### Adjusting the share of Ga replaced by Al to set the Debye temperature of BeGa2O4 (P2_1/m)

The aim here is to find the share of Ga replaced by Al at which BeGa2O4 (P2_1/m) has a Debye temperature of 541.78 K, to within 9.00 K, using PBE in the unnamed code. The choice is restricted to the settings 25, 50, 75 and 100 %, since runs are possible at these values only.

Our first run is at 75 % and gives 655.99 K.

Since the result is too high and the direction is not yet known, a second run at 25 % is needed. It yields 544.26 K. This meets the tolerance, and the search ends here, having taken two runs in total.